At which biaxial strain in the (100) plane does the strain normal to the plane of ZrTiSi4 (C2/m) reach 0.6 %, within 0.1 %? Calculations with PBEsol in Quantum ESPRESSO 7.5 answer this. We can run the calculation at -1.6, -0.8, +0.8 and +1.6 % only.

Start at +0.8 %. The result is −0.6 %. So far the value is too low. Since a crystal that is stretched in a plane usually gets thinner across it, we move to −0.8 %. The result is 0.6 %. That is close enough. The search took two runs.